**Searching among crystals that contain tantalum for a given maximum zone-centre phonon frequency without LO shift**

Which of 12 crystals that contain tantalum has a maximum zone-centre phonon frequency without LO shift of 871.5 cm⁻¹, within 20.0 cm⁻¹? We calculate the maximum zone-centre phonon frequency without LO shift for one candidate at a time, using MACE-MPA-0 in MACE 0.3.16. We start from values found in earlier calculations. The following table gives the mean nearest-neighbour distance for each candidate.

\begin{tabular}{lrr}
\hline
candidate & structure & mean nearest-neighbour distance (Å) \\
\hline
Ta2NbCo9 & R3m & 2.5031 \\
TaMoSi2Ge2 & Amm2 & 2.6654 \\
Ta3WC4 & Pm-3m & 2.2224 \\
TaSeN & P2\_1/c & 2.2283 \\
Zr4Ti3TaSi8 & Pm & 2.5281 \\
TiTaNbRu9 & P4mm & 2.7372 \\
TaCo3 & Cu3Au type & 2.5836 \\
TaMoC2 & C2/m & 2.1506 \\
TaNb2W2 & I4/mmm & 2.7952 \\
Ta2NbN3 & Ima2 & 2.0643 \\
Ta2PbAs2O9 & I4/mmm & 2.0180 \\
Ta2Co3RhRu2 & C2/m & 2.6651 \\
\hline
\end{tabular}

We can make use of earlier results for crystals that contain tantalum. In those, the mean nearest-neighbour distance and the maximum zone-centre phonon frequency without LO shift mostly move in opposite directions, so a larger mean nearest-neighbour distance points to a lower maximum zone-centre phonon frequency without LO shift.

The search opens with Ta2NbCo9, whose maximum zone-centre phonon frequency without LO shift turns out to be 267.1 cm⁻¹.

Too low. To bring the value up, we move to a smaller mean nearest-neighbour distance. The next candidate is Ta2PbAs2O9 with 2.0180 Å, and it gives 883.9 cm⁻¹.

We stop at Ta2PbAs2O9. Its value of 883.9 cm⁻¹ meets the target of 871.5 cm⁻¹, after two runs in total.